Question: at which biaxial strain in the (001) plane does the static permittivity of CsF (rock salt) reach 17.4, within 1.0? Answered by calculations with PBEsol in Quantum ESPRESSO 7.5. Only the settings 0, +1.5, +3 and +4.5 % are available for calculation.

At 0 %, the first run gives 10.0.

The starting setting was at one end of the range, and it fell short. Hence only settings on the opposite side are left, and +3 % is tried next, giving 13.8.

By a straight line through the last two points, the target lies at about +5.8 %. Next run at +4.5 %, the nearest possible setting, gives 20.1.

Between +3 % and +4.5 % there is no further setting, and the target of 17.4 lies between their results. Neither result is within the tolerance. The best available is +4.5 %, which gives 20.1. Interpolating linearly gives an estimate of about +3.9 % for the target.